### Selection from crystals that contain zirconium by density

Which of 11 crystals that contain zirconium has a density of 9.3 g/cm³, within 0.2 g/cm³? The density is calculated for one candidate at a time with LDA in Quantum ESPRESSO.

The table below lists the mean atomic mass already known for each candidate.

| candidate | structure | mean atomic mass (u) |
|---|---|---|
| ZrHfTiN3 | P3m1 | 60 |
| Sr3ZrTi2O9 | P-3m1 | 40 |
| ZrMoN2 | P-6m2 | 54 |
| ZrHfAl4 | F-43m | 63 |
| ZrHfO4 | P-4m2 | 56 |
| ZrTa2C3 | I4/mmm | 82 |
| ZrS | rock salt | 62 |
| ZrHfPb2O6 | Pmm2 | 78 |
| ZrNCl | R-3m | 47 |
| ZrBN2Cl | I-4m2 | 33 |
| ZrHfCo4Si4 | Cmmm | 62 |

In earlier results for crystals that contain zirconium, the density is mostly higher when the mean atomic mass is higher. This is used to choose the next candidate.

The search starts with Sr3ZrTi2O9, which gives 5.4 g/cm³.

This is too low, so the next candidate has a higher mean atomic mass: ZrHfAl4, with 63 u. It gives 6.3 g/cm³.

The value is below the target, so ZrTa2C3 comes next. Its mean atomic mass, 82 u, is higher, and its result is 12.0 g/cm³.

The straight line through the last two results reaches the target at a mean atomic mass of about 73 u, and ZrHfPb2O6 (78 u) is closest among those left. It gives 9.3 g/cm³.

It matches the target of 9.3 g/cm³. Search complete after four runs.